### Determination of the pressure at which ZrZnAgC2 (I-4m2) attains a specified volume per atom

The volume per atom of ZrZnAgC2 (I-4m2) is to be brought to 18.6 Å³, within 0.1 Å³, by adjusting the pressure. Each run is an r2SCAN calculation in the unnamed plane-wave code. The available runs are limited to the settings 0, 1.5, 3 and 6 GPa.

The first calculation, at 0 GPa, yields 18.9 Å³.

The last value was too high, and pressure lowers the volume per atom. Accordingly, 1.5 GPa is tried next and yields 18.6 Å³. This falls within the tolerance of the target, so the search ends.